The aim is to identify which of 13 crystals that contain iodine has a band gap of 1.511 eV within 0.090 eV. Candidates are calculated one after another with rev-vdW-DF2 in VASP 6.6.1.

The following table lists the formation energy of every candidate, as known from earlier calculations.

| candidate | structure | formation energy (eV/atom) |
|---|---|---|
| TlI | P6_3/mmc | -0.76 |
| La2GeI2 | R-3m | -1.49 |
| Co2SeI2O | Pmm2 | -0.44 |
| ScInAsI | P-6m2 | -0.67 |
| Ag2PbPI | P3m1 | -0.15 |
| NbAsI | P-6m2 | -0.27 |
| CdSnI4 | C2/m | -0.84 |
| GaAuIN | R3m | 0.13 |
| SiTeI2 | C2/m | -0.12 |
| MgZn3I8 | P-3m1 | -0.93 |
| PbIBr | P3m1 | -1.04 |
| Cu2SeI2 | Pmmm | -0.17 |
| CrGaS2I2 | Pmm2 | -0.70 |

In earlier results for crystals that contain iodine, the band gap is mostly smaller when the formation energy is higher. The selection of candidates is based on this. A first calculation is made for Cu2SeI2, yielding 0.000 eV. A lower formation energy is sought in the next candidate because the last result lies below the target. This leads to CdSnI4, with -0.84 eV/atom, which gives 1.549 eV. This is within the tolerance around the target of 1.511 eV, so this crystal is the one sought. The search is ended after two runs.